# Biaxial strain in the (100) plane required for a given maximum zone-centre phonon frequency without LO shift of MgZnO2 (P4/mmm)

This search looks for the biaxial strain in the (100) plane that gives MgZnO2 (P4/mmm) a maximum zone-centre phonon frequency without LO shift of 482.4 cm⁻¹, allowing 2.0 cm⁻¹. All runs are done in VASP 6.6.1 with PBE. The available settings are restricted to -2.25, -1.5, -0.75 and 0 %.

Run 1 is made at −2.25 %. Result: 528.3 cm⁻¹. Because the starting setting lies at the edge of the range and its result is too high, the remaining settings all lie on one side. Of these, −1.5 % is run next and yields 512.1 cm⁻¹. Fitting a straight line to the last two results puts the target near −0.12 %. The run is made at 0 %, the nearest available setting, and gives 482.4 cm⁻¹. The result matches 482.4 cm⁻¹ within the tolerance. The search ends here.

The following table records each run in the sequence in which it was performed.

```
strain (%)  max. phonon at Γ, no LO shift (cm⁻¹)
−2.25                                      528.3
−1.5                                       512.1
0                                          482.4
```